This search covers 10 sheets that contain gallium. The target is a band gap of 1.4 eV, within 0.1 eV. PBEsol calculations in GPAW are run for one candidate at a time. The mean nearest-neighbour distance of each candidate is known from earlier calculations. The values are listed below.

```
candidate      mean nearest-neighbour distance (Å)
Al3Ga2InTeSe5                                 2.48
Ga4Te3Se                                      2.52
GaHgSe2                                       2.54
Ga2TeSeS                                      2.54
GaIn5Te3Se3                                   2.63
GaIn2Sb3Se9                                   2.69
Ga2In6Se3S5                                   2.47
Al3GaTeSeS2                                   2.42
Ga6Te4SeS                                     2.49
Ga8TeSe5S2                                    2.43
```

The choice of candidates follows a trend seen in earlier results for sheets that contain gallium. In these, a larger mean nearest-neighbour distance usually comes with a smaller band gap.

The calculation for Al3Ga2InTeSe5 comes first. It yields 2.0 eV.

The value is above the target. The next candidate needs a larger mean nearest-neighbour distance. GaHgSe2 has 2.54 Å and gives 0.0 eV.

A straight line through the last two results puts the target at a mean nearest-neighbour distance of about 2.50 Å. Of the crystals left, Ga6Te4SeS comes nearest with 2.49 Å, and it gives 1.6 eV.

The target is estimated at a mean nearest-neighbour distance of about 2.50 Å by a straight line through the last two points, and Ga4Te3Se, with 2.52 Å, is the closest remaining choice. It gives 1.4 eV.

The tolerance is met by this crystal. The search took four runs in total.